## Finding a wanted band gap among crystals that contain cadmium

Among 13 crystals that contain cadmium, we look for a band gap of 1.118 eV, with a tolerance of 0.050 eV. The band gap is calculated with GLLB-SC in GPAW 26.7.0, one crystal after another. The crystal structures were relaxed beforehand with r2SCAN. Below, each candidate is shown with its mean atomic mass, which is known beforehand.

<table>
<tr><th>candidate</th><th>structure</th><th>mean atomic mass (u)</th></tr>
<tr><td>Cd5PbSe4S2</td><td>Cm</td><td>95.77</td></tr>
<tr><td>Zn3Cd2HgS6</td><td>P1</td><td>67.83</td></tr>
<tr><td>Zn2CdO3</td><td>Cmc2_1</td><td>48.53</td></tr>
<tr><td>MgCdHgS3</td><td>P3m1</td><td>72.25</td></tr>
<tr><td>CdPb3Te2Se2</td><td>P2_1/m</td><td>143.39</td></tr>
<tr><td>Zn5CdS6</td><td>P3m1</td><td>52.64</td></tr>
<tr><td>BaCdSbF</td><td>P4/nmm</td><td>97.62</td></tr>
<tr><td>ZnBeCdSe3</td><td>P3m1</td><td>70.62</td></tr>
<tr><td>ZnCd5SeS5</td><td>Cm</td><td>72.23</td></tr>
<tr><td>MgZn3Cd4Te5Se3</td><td>Pm</td><td>96.56</td></tr>
<tr><td>Cd4TeSeS2</td><td>Pm</td><td>90.04</td></tr>
<tr><td>MgCd2HgS4</td><td>P3m1</td><td>72.24</td></tr>
<tr><td>Zn3CdTe3Se</td><td>R3m</td><td>96.29</td></tr>
</table>

Among crystals that contain cadmium, a higher mean atomic mass has in earlier results mostly gone with a smaller band gap, and we use this to pick the next candidate.

1. The search begins with Zn5CdS6. Its calculated band gap is 2.965 eV.
2. This is too high, so we go to a crystal with a higher mean atomic mass: BaCdSbF, whose mean atomic mass is 97.62 u. It gives 0.493 eV.
3. A linear estimate from the last two results places the target near a mean atomic mass of 86.25 u. The closest remaining candidate is Cd4TeSeS2, with 90.04 u. It gives 1.117 eV.

So this is the crystal that matches the target of 1.118 eV, and the search ends.